One candidate at a time, PBE calculations in VASP 6.6.1 give the density of 14 crystals that contain tantalum, until one reaches 6.1 g/cm³ within 0.3 g/cm³. Known values of the mean atomic mass for the candidates:

| candidate | structure | mean atomic mass (u) |
|---|---|---|
| TaAl3N4 | Pm-3m | 39.7 |
| Ta2SiO3 | Cmmm | 73.0 |
| TaCl2F | Cmmm | 67.7 |
| TaPd2Ge3 | P4/mmm | 101.9 |
| Ta5C | P-6m2 | 152.8 |
| YTaSe3 | cubic perovskite | 101.4 |
| TaSi2 | P6/mmm | 79.0 |
| Ta4In | I4/mmm | 167.7 |
| Ta5Cu | P-6m2 | 161.4 |
| TiTa4 | Im-3m | 154.3 |
| TaAgS2 | P-3m1 | 88.2 |
| TaW2N4 | P-3m1 | 86.4 |
| TaWSi4 | P4/mmm | 79.5 |
| Ta4In | I4/m | 167.7 |

Among crystals that contain tantalum, a higher mean atomic mass has mostly gone with a higher density in earlier results. The search uses this as a guide.

1. First, YTaSe3 is calculated: 6.7 g/cm³.
2. This is too high, so a crystal with a lower mean atomic mass is next: TaAgS2, at 88.2 u. It gives 8.0 g/cm³.
3. TaAgS2 takes the result further from the target, contrary to expectation from its mean atomic mass. Other factors matter, and the search continues. Since the value exceeds the target, TaCl2F follows, with a lower mean atomic mass (67.7 u) and a result of 6.0 g/cm³.

This lies within tolerance, so this crystal is the one sought.